## Solving for pressure at a prescribed lattice parameter a of KScRu2O6 (P4/mmm)

For KScRu2O6 (P4/mmm), which pressure gives a lattice parameter a of 3.935 Å within 0.004 Å? Calculations with r2SCAN in VASP decide. Only the settings 0, 3, 6 and 12 GPa are available for calculation.

The first run is at 3 GPa and gives 3.913 Å.

It is known that pressure usually shortens the lattice parameters. With the value too low, the search moves to 0 GPa, which gives 3.935 Å. The target is 3.935 Å, and this result is within the tolerance. Total: two runs.